**Finding the biaxial strain in the (001) plane that gives AlGaInN3 (Cm) a chosen mean nearest-neighbour distance**

The aim here is to find the biaxial strain in the (001) plane that gives AlGaInN3 (Cm) a mean nearest-neighbour distance of 1.963 Å, within 0.001 Å. All runs use PET-OMat-S, in UPET 0.3.1. Values can be obtained at -1.5, -1, -0.5 and 0 %, but not in between.

A first run is made at 0 %. The result is 1.967 Å.

The result so far is too high. Since stretching a crystal usually moves its atoms apart, the next setting is -0.5 %. It gives 1.963 Å. With this, the target is reached. Two runs were needed in total.